Calculations with r2SCAN in VASP 6.6.1 are used to track down the pressure at which the lattice parameter a of ZrTi2Pb3O9 (Cmmm) comes to 5.6796 Å, allowing a margin of 0.0020 Å. Because runs can only be performed at 0, 1.5, 3 and 4.5 GPa, the question comes down to choosing among these settings.

The first run, at 1.5 GPa, gives 5.6628 Å.

So far the result is too low. Physics offers a guide here: pressure usually shortens the lattice parameters. Following that hint, the next run uses 0 GPa and yields 5.6798 Å. This is within the tolerance of the target value, so no further runs are needed.